A search among crystals that contain tin for a given minimum direct gap

We search 14 crystals that contain tin for a minimum direct gap of 2.8 eV. The tolerance is 0.1 eV. Candidates are calculated one after the other with HSE06@PBE in GPAW 26.7.0. Before these calculations, all structures had been relaxed with PBEsol. We already know the mean atomic mass of all candidates. The table shows it.

```
candidate     structure  mean atomic mass (u)
Sr3ZrSn2O9         Pmm2                  49.0
Hf2Cd3SnO9         P3m1                  63.8
Ba3HfSn2O9       P4/mmm                  64.8
CaSnPbCl6          P312                  64.3
Hf2SnO6              C2                  63.5
BaGaSnH            P3m1                  81.7
Cs2Sn2Br3Cl3       P4mm                  84.9
LiAlSn2O6            R3                  36.7
SiGe2SnO8            Pm                  35.0
Na2SnO3            Cmcm                  35.4
ZrSnSe4             I-4                  87.6
Ag2SiSnCO7       P2_1/m                  40.5
GeSnSeS             R3m                  75.6
HfSnS4              I-4                  70.9
```

For crystals that contain tin, mean atomic mass and minimum direct gap mostly move in opposite directions in earlier results. A higher mean atomic mass therefore suggests a smaller minimum direct gap. The search begins with CaSnPbCl6, which gives 3.7 eV. Since the value is too high, we try GeSnSeS. Its mean atomic mass of 75.6 u is higher. The result is 0.3 eV. By a straight line through the last two points, the target lies near a mean atomic mass of 67.3 u. We take Ba3HfSn2O9, with 64.8 u, and obtain 3.5 eV. Too high, so a crystal with a higher mean atomic mass is tried: HfSnS4, at 70.9 u, which gives 2.8 eV. It meets the target within the tolerance. The search ends after four runs.